# Locating a wanted band gap among crystals of space group Pa-3

The task is to find which of 9 crystals of space group Pa-3 has a band gap of 4.59 eV, to within 0.10 eV. Calculations with r2SCAN+rVV10 in VASP give the band gap of one candidate at a time. All calculations start from structures that r2SCAN had already relaxed.

The following table gives the known mean atomic mass of all candidates.

```
candidate,mean atomic mass (u)
PdTe2,121
CdO2,48
WP2,82
PdSe2,88
PtSb2,146
ZnO2,32
BaO2,56
MgO2,19
RuTe2,119
```

Earlier results for crystals of space group Pa-3 show that those with a higher mean atomic mass mostly have a smaller band gap, and this guides the choice of the next candidate.

The search starts with CdO2, whose band gap comes out at 1.83 eV.

Since the value is too low, the search moves to MgO2, whose mean atomic mass is lower at 19 u. Its result is 4.56 eV.

The search therefore ends with this crystal, after two runs.